# Share of S replaced by Se as a route to a target Young's modulus in MgS (rock salt)

The question is at which share of S replaced by Se the Young's modulus of MgS (rock salt) reaches 116.2 GPa, within 1.0 GPa. Calculations with PBEsol in VASP answer it. Calculations are available only at 0, 50, 75 and 100 %, so the answer must be chosen from these settings.

Starting at 100 % gives 109.0 GPa. A value below the target at the extreme first setting leaves only the settings on one side. Of these, 75 % comes next and yields 114.0 GPa. Still short of the target, the search continues in the same direction at 50 %, which yields 119.8 GPa. The target of 116.2 GPa falls between the results for the neighbouring settings 50 % and 75 %, yet both miss it by more than the tolerance. The nearest result is 114.0 GPa for 75 %. Linear interpolation places the target at about 66 %.